## On the biaxial strain in the (001) plane required for a given volume per atom of AlGaSe2 (I4/mcm)

This section seeks the biaxial strain in the (001) plane that brings the volume per atom of AlGaSe2 (I4/mcm) to 23.641 Å³ within 0.030 Å³, using a series of rSCAN calculations in GPAW 26.7.0. The set of settings at which calculations were possible is limited to 0, +0.5, +1 and +1.5 %.

The first calculation, at +1.5 %, gives 24.225 Å³. At this stage the result is too high. It is known that stretching a crystal usually gives it more volume, and the search therefore moves to +0.5 %. This setting gives 23.836 Å³. A linear estimate from the last two runs places the target near 0.00 %. The closest setting that can be used is 0 %, and there the value is 23.643 Å³. The target is thus reached within the tolerance, and the search ends here.